This workflow searches 10 crystals that contain vanadium for a mean nearest-neighbour distance of 1.94 Å, accepting results within 0.03 Å. Each candidate is calculated in turn with WC in SIESTA 5.4.2.

Below, the candidates are listed together with their mean atomic mass, which is known beforehand.

| candidate | mean atomic mass (u) |
|---|---|
| VSe (Cmcm) | 65 |
| Ti3VO8 (C2/m) | 27 |
| ZrVPd2Si4 (Pmmm) | 58 |
| TaVC2 (R-3m) | 64 |
| Zr2V3Mn (R-3m) | 65 |
| Zr2VWO8 (Cmmm) | 45 |
| BiVO4 (P-4m2) | 54 |
| TiVGe2 (Pmm2) | 61 |
| YVO4 (I4_1/amd) | 34 |
| TaVO5 (I4mm) | 45 |

Earlier results for crystals that contain vanadium show that those with a higher mean atomic mass mostly have a larger mean nearest-neighbour distance, and this guides the choice of the next candidate.

First, TiVGe2 is calculated, giving 2.64 Å. As the value exceeds the target, a crystal with a lower mean atomic mass is chosen next. This is Ti3VO8, at 27 u, and the result is 1.92 Å. At 1.92 Å, the value for Ti3VO8 is within tolerance, completing the search after two runs.